**A target effective hole mass among crystals of four elements**

Which crystal, of 10 crystals of four elements, reaches an effective hole mass of 1.038 mₑ, within 0.030 mₑ? Candidates are calculated singly with PBEsol in the unnamed code.

Earlier calculations give the minimum direct gap of each candidate:

```
candidate	minimum direct gap (eV)
ZnHgPb2S4 (Cm)	0.865
ZrTiSn2O6 (R3m)	2.230
MgZn3Te2Se2 (P3m1)	0.405
Ca2TiSiO6 (Fm-3m)	2.499
SiBPN4 (R3)	4.546
B5SbAs3P (R3m)	1.521
RbY2CuS4 (Cmcm)	1.037
Mg3Zn2CdTe6 (P31m)	1.295
Sc2GaIn2N5 (Cm)	1.926
GaInHgTe4 (I-4)	0.618
```

The choice is guided by earlier results for crystals of four elements: where the minimum direct gap is larger, the effective hole mass is mostly larger as well. Starting with RbY2CuS4 gives 0.640 mₑ. Too low. Next comes ZrTiSn2O6, with a larger minimum direct gap of 2.230 eV. Result: 0.684 mₑ. The last result is too low. A larger minimum direct gap points to Ca2TiSiO6 (2.499 eV), which gives 1.030 mₑ. That matches 1.038 mₑ within the tolerance. The search stops after three runs.